In this example we search 10 crystals of space group C222 for a shear modulus of 43.77 GPa, allowing 3.00 GPa, and we calculate the shear modulus of one candidate at a time with PBE in the unnamed plane-wave code.

The table below gives the volume per atom of every candidate, taken from earlier calculations.

| candidate | volume per atom (Å³) |
|---|---|
| Cd6TeSeS4 | 28.16 |
| Zr3HfO8 | 14.51 |
| TiSn3O8 | 13.61 |
| Zr3GeO8 | 13.63 |
| AlGa4InAs6 | 24.56 |
| TaNb2Ge6 | 16.43 |
| AuPtSn8 | 25.63 |
| CoAuSn8 | 24.53 |
| Zr2Ni2PtRuSi4 | 14.87 |
| In6AsP5 | 26.95 |

Among crystals of space group C222, a larger volume per atom has mostly gone together with a lower shear modulus in earlier results. We use this trend to decide which candidate to try next. The first candidate is TiSn3O8, and the calculation gives a shear modulus of 48.56 GPa. This is too high, so a crystal with a larger volume per atom is chosen next: Zr3HfO8, with a volume per atom of 14.51 Å³. It gives 41.70 GPa. With this result inside the tolerance, we have found the crystal we were looking for.